Search among crystals that contain magnesium for a target minimum direct gap

The aim is to find, among 12 crystals that contain magnesium, one with a minimum direct gap of 2.694 eV, within 0.100 eV. Candidates are calculated one after the other with PBE+D3 in CP2K 2026.2.

The table lists the mean nearest-neighbour distance of every candidate, taken from earlier calculations.

```
candidate    structure  mean nearest-neighbour distance (Å)
Mg3P2            Pn-3m                               2.6030
Ca2Li2Mg2O5      P-3m1                               2.1585
MgSiAs2          I-42d                               2.4370
MgZnO2          P4/mmm                               2.1400
MgZnCl4           Cmmm                               2.4736
MgZnTe2             Cm                               2.6920
MgZn3Se4            Cm                               2.4720
MgCdC2O6           R-3                               1.4858
MgZnTe2          P-4m2                               2.7031
MgZnSe2             Cm                               2.4938
MgZn3S4             Cm                               2.3487
MgSbSe3            R-3                               2.5880
```

The search is guided by earlier results for crystals that contain magnesium, in which a larger mean nearest-neighbour distance mostly came with a smaller minimum direct gap.

Run 1: MgZn3S4, with a minimum direct gap of 2.300 eV.

The result falls short of the target. Next comes MgZnO2, whose mean nearest-neighbour distance is smaller at 2.1400 Å. Result: 2.709 eV.

This crystal is the one sought, and the search stops after two runs.